Target: a transverse speed of sound of 3.03 km/s, within 0.06 km/s, among 10 crystals of space group R3 that contain oxygen. Method: SevenNet-0+D3(BJ) in SevenNet, one candidate per run.

The following table lists the candidates with their mean atomic mass, which is known beforehand.

| candidate | mean atomic mass (u) |
|---|---|
| AlGa2InO6 | 37.72 |
| Mg2ZrSiO6 | 26.39 |
| Mg2SiSnO6 | 29.14 |
| Mg2HfSiO6 | 35.12 |
| NaLiTa2O6 | 48.78 |
| MgCdGe2O6 | 37.80 |
| Zn2SiSnO6 | 37.35 |
| MgHf2ZnO6 | 54.27 |
| Mg2TiSiO6 | 22.06 |
| MgCdSn2O6 | 47.01 |

The choice of candidates is guided by a trend seen in earlier results for crystals of space group R3 that contain oxygen: where the mean atomic mass is higher, the transverse speed of sound is mostly lower.

The first candidate is Mg2HfSiO6, with a transverse speed of sound of 3.87 km/s.

The value is too high, so the search turns to a higher mean atomic mass: NaLiTa2O6, at 48.78 u, gives 3.15 km/s.

A straight line through the last two results puts the target at a mean atomic mass of about 51.06 u. Of the remaining candidates, MgHf2ZnO6 comes nearest (54.27 u), and it gives 2.76 km/s.

The search is concluded at this step. Given the rule that guided it and the values obtained, the mean atomic mass sought lies between 48.78 u and 54.27 u. Among the candidates that have not been tried, there is none in this range. For comparison, the closest result was that of NaLiTa2O6, at 3.15 km/s, after three runs in total.